Find the biaxial strain in the (0001) plane at which Bi3TeSe2 (P-3m1) has a strain normal to the plane of −1.729 %, within 0.400 %. The runs use PBE+D3(BJ) in GPAW 26.7.0. We may compute the crystal at -3, -1.5, +1.5 and +3 % and at no other setting.

Start at −1.5 %: the result is 1.760 %. Because a crystal that is stretched in a plane usually gets thinner across it, a result that is too high calls for +1.5 % next. It gives −1.713 %. Close enough to −1.729 %, within the tolerance. Done.